This section determines, by PBEsol calculations in GPAW 26.7.0, the pressure that brings the volume per atom of BaO (rock salt) to 20.78 Å³ with a tolerance of 0.05 Å³. Calculations can be run only at the following settings: 0, 1, 2 and 4 GPa.

Starting at 0 GPa yields 21.01 Å³. The value so far is too high. Since pressure lowers the volume per atom, the next setting lies on the side this indicates, and 1 GPa gives 20.75 Å³.

The target is reached to within tolerance, and the search ends. If the runs are interpolated, 20.78 Å³ itself would be reached at about 0.88 GPa.